# Finding the strain along [001] under uniaxial stress at which SnP (rock salt) reaches a target Fermi velocity

In this protocol the strain along [001] under uniaxial stress is varied until the Fermi velocity of SnP (rock salt), calculated with PBEsol in FLEUR, matches 14.2 ×10⁵ m/s within 0.1 ×10⁵ m/s. Within the present set of calculations, the setting can take only the values 0, +1.5, +3 and +4.5 %, and values in between are not accessible.

At 0 %, the starting point of the search, the result is 14.4 ×10⁵ m/s. With the first run placed at the outermost setting and its result above the target, every remaining candidate lies on one side. The next step is +3 %, and it gives 13.6 ×10⁵ m/s. The target is enclosed by the values at 0 % and +3 %. A run at the intermediate setting +1.5 % gives 14.2 ×10⁵ m/s. The search thus ends at +1.5 %, where the value of 14.2 ×10⁵ m/s agrees with the target within the tolerance. It took three runs.